**Screening of films that contain iron for a specified net spin moment per atom**

The aim was to find, among 13 films that contain iron, a crystal whose net spin moment per atom equals 0.58 μB to within 0.06 μB. Each candidate was calculated in turn using PBEsol in VASP 6.6.1.

For reference, the previously calculated density of states near the Fermi level of each candidate is given in the table.

| candidate | crystal structure | film | DOS within 0.2 eV of the Fermi level (states/eV per atom) |
|---|---|---|---|
| FePt2Ru(110) | – | 8 Å, Ru at the surface | 1.473 |
| FeBiI(100) | Pmn2_1 | 7.5 Å | 0.722 |
| Al5FeCu4(010) | C2/m | 8.0 Å | 0.537 |
| MnFePt2(110) | – | 8 Å, Mn at the surface | 0.864 |
| FeCo3(001) | – | 8 Å, Fe at the surface | 1.090 |
| NaFe2Sb2(100) | I4/mmm | 3.5 Å | 0.494 |
| Fe3Ni2Pt(100) | C2/m | 3.8 Å | 1.130 |
| FeNi2Pd(100) | I4/mmm | 7.3 Å | 1.099 |
| CrFe4(100) | C2/m | 11.4 Å | 0.951 |
| FeB(001) | Pnma | 4.0 Å | 0.412 |
| FeGe2(101) | I4/mcm | 9.4 Å | 0.588 |
| FeGe(10-10) | – | 7 Å, Ge at the surface | 0.864 |
| MnFe5(100) | C2/m | 13.6 Å | 1.149 |

The selection relied on a trend seen in earlier results for films that contain iron, in which a higher density of states near the Fermi level usually accompanies a larger net spin moment per atom. Fe3Ni2Pt(100) was calculated first, with a net spin moment per atom of 1.71 μB. With the result above the target, the search moved to FeGe2(101), whose density of states near the Fermi level is lower at 0.588 states/eV per atom, and obtained 0.46 μB. Fitting a straight line to the last two results suggests a density of states near the Fermi level of roughly 0.640 states/eV per atom. FeBiI(100), at 0.722 states/eV per atom, is the closest of the candidates left and gave 0.55 μB. As the value lies within the tolerance, this is the crystal sought, found after three runs.